### A target density of states near the Fermi level among crystals of space group P3m1

The question is which of 9 crystals of space group P3m1 reaches a density of states near the Fermi level of 0.13 states/eV per atom, with a tolerance of 0.02 states/eV per atom. LAK calculations in VASP 6.6.1 test one candidate at a time. Geometries come from a prior relaxation with rev-vdW-DF2.

Known for all candidates is the mean atomic mass, listed here:

```
candidate    mean atomic mass (u)
Ti2SbAsTe5                  103.4
Si3GePb2C4                   61.9
Ge3Sn2C3                     61.4
Ti2PtTe4Se2                 106.6
CdSiSbCl                     74.4
GeSn4C3                      72.9
ReSnTe4                     135.9
Ta2Si3GeC4                   56.7
Al2CuGeS5                    38.9
```

Earlier results for crystals of space group P3m1 link mean atomic mass and density of states near the Fermi level: where the mean atomic mass is higher, the density of states near the Fermi level is mostly higher. This rule guides the search.

The search starts with GeSn4C3, which gives 0.21 states/eV per atom.

The result is too high. Next is Si3GePb2C4, whose mean atomic mass is lower at 61.9 u, and it gives 0.14 states/eV per atom.

Its result matches the target of 0.13 states/eV per atom within the tolerance, and the search stops after two runs.